This search concerns 12 crystals of space group R-3m, of which one with a maximum zone-centre phonon frequency without LO shift within 20.0 cm⁻¹ of 906.0 cm⁻¹ is to be found. Each candidate is evaluated separately in the unnamed plane-wave code with PBE. Values of volume per atom from earlier calculations are given for all candidates in the following table.

| candidate | volume per atom (Å³) |
|---|---|
| Cs4TiGeCl12 | 33.07 |
| CoPtSi4 | 14.51 |
| CuAg3Br4 | 23.53 |
| Zr3Ta2C5 | 12.23 |
| Y2ScInN4 | 13.48 |
| Hg2BiBr | 31.29 |
| AlCu | 13.79 |
| Al2CuB6 | 8.56 |
| Sn2SeS | 26.33 |
| ZrMoN2 | 11.09 |
| NaLuS2 | 22.03 |
| AlAgTe2 | 25.05 |

Earlier results for crystals of space group R-3m show that those with a larger volume per atom mostly have a lower maximum zone-centre phonon frequency without LO shift. This is used to guide the choice of candidates. Starting with CoPtSi4, a value of 364.1 cm⁻¹ was obtained. Being below the target, the result points to a smaller volume per atom. For Al2CuB6 (volume per atom 8.56 Å³), the calculation gave 893.2 cm⁻¹. The target of 906.0 cm⁻¹ is thereby met within the tolerance, and this crystal is identified as the one sought.